LDA calculations with CP2K 2026.2 locate the biaxial strain in the (001) plane giving CdCoSb2S2 (Pm) a volume per atom of 19.333 Å³ (tolerance 0.030 Å³). Calculations are available only at -3, -2, -1 and 0 %.

The first run, at 0 %, gives 20.027 Å³. The current value is too high, and stretching a crystal usually gives it more volume. The search therefore moves to -2 %, with 19.558 Å³. A linear estimate from the last two runs points to about -3.0 %. We run the nearest setting, -3 %, and obtain 19.331 Å³. This satisfies the tolerance, and the search is complete after three runs.